**On the biaxial strain in the (010) plane required for a given in-plane stress of AlInO3 (Imma)**

The task is to find the biaxial strain in the (010) plane at which the in-plane stress of AlInO3 (Imma) reaches 7.502 GPa, within 0.800 GPa. This is answered by calculations with PBE in GPAW. Runs are possible at -2, -1, +1 and +2 %, and at no intermediate or other setting.

Starting at +1 %, the calculation gives 3.983 GPa. With the value too low, the choice of the next setting follows from physics: more stretching needs more tensile stress. The run at +2 % gives 7.724 GPa. This is within the tolerance, and the search ends here.